The ionisation energy of films that contain germanium: selection of a crystal with the wanted value

From 10 films that contain germanium, a crystal with an ionisation energy of 5.75 eV, within 0.10 eV, is to be found. Candidates are calculated singly with rev-vdW-DF2 in VASP. Relaxation of the crystal structures had been carried out with r2SCAN in advance. Earlier calculations give the following values of band gap for the candidates.

| candidate | crystal structure | film | band gap (eV) |
|---|---|---|---|
| SiGeO4(001) | P2_1/c | 9.4 Å | 2.7 |
| MgGeP2(110) | I-42d | 4.1 Å | 1.4 |
| GeC5(11-20) | P3m1 | 8.3 Å | 0.5 |
| Si3GeSn2(11-20) | P3m1 | 8.2 Å, H-capped | 1.0 |
| Si2Ge3Sn(11-20) | P3m1 | 8.1 Å, H-capped | 1.1 |
| Ge6TeSe5(010) | Cm | 11.9 Å | 0.8 |
| SiGe(010) | Cm | 7.9 Å, H-capped | 1.2 |
| SiGe4(100) | C2/m | 17.2 Å, H-capped | 0.7 |
| CdGeO3(11-20) | R-3c | 7.9 Å | 1.0 |
| GeSnO4(010) | Cmmm | 6.6 Å | 1.4 |

The choice is guided by a trend seen in earlier results for films that contain germanium: the band gap and the ionisation energy mostly rise together. The search starts with SiGe4(100), for which 4.58 eV is obtained. This is too low, so a crystal with a larger band gap is taken next: SiGe(010), with 1.2 eV. It gives 4.72 eV. The result is too low. MgGeP2(110), whose band gap is larger at 1.4 eV, follows and gives 5.79 eV. With 5.79 eV, MgGeP2(110) meets the target of 5.75 eV. In all, three runs were made.